### Matching a prescribed volume per atom within a set of crystals that contain oxygen

Which of 16 crystals that contain oxygen has a volume per atom of 10.10 Å³, within 0.30 Å³? We calculate volume per atom for one candidate at a time, at the PBEsol level with GPAW 26.7.0. For every candidate, mean atomic mass is known in advance:

| candidate | structure | mean atomic mass (u) |
|---|---|---|
| CaSnB2O6 | R-3 | 27.64 |
| LaYTi2O6 | P4/mmm | 41.95 |
| Zr2HfNbO8 | P-4m2 | 48.49 |
| HfTi2SiO8 | Immm | 35.86 |
| HfTi2GeO8 | Pm | 39.57 |
| ScBO3 | R-3c | 20.75 |
| Ba2CaOsO6 | Fm-3m | 60.10 |
| Ir2Pb2O5 | P4/mmm | 97.65 |
| NiSnBi2O6 | R3 | 69.14 |
| KSnO3 | P4mm | 41.16 |
| TiSn3O6 | P4/mmm | 50.00 |
| CrO2 | fluorite | 28.00 |
| BaSrCo2O6 | P-6m2 | 43.88 |
| Ce2TiAlO6 | P4/mmm | 45.11 |
| KScHf2O6 | Amm2 | 53.70 |
| Ca2ZrTiO6 | Fm-3m | 31.52 |

For crystals that contain oxygen, earlier results show that a higher mean atomic mass mostly goes with a larger volume per atom. This trend guides the choice of the next candidate.

First in line is Zr2HfNbO8, with a volume per atom of 10.79 Å³.

A lower mean atomic mass is needed, and LaYTi2O6 (41.95 u) is calculated next, returning 11.66 Å³.

With LaYTi2O6, the rule of thumb based on mean atomic mass fails, and the result moves away from the target. The search continues. Next is CrO2, whose mean atomic mass of 28.00 u is lower. Its result is 8.42 Å³.

The linear estimate for mean atomic mass is about 35.23 u. Of the remaining candidates, HfTi2SiO8 (35.86 u) is nearest and returns 10.29 Å³.

Since this agrees with the target of 10.10 Å³, the search ends with this crystal.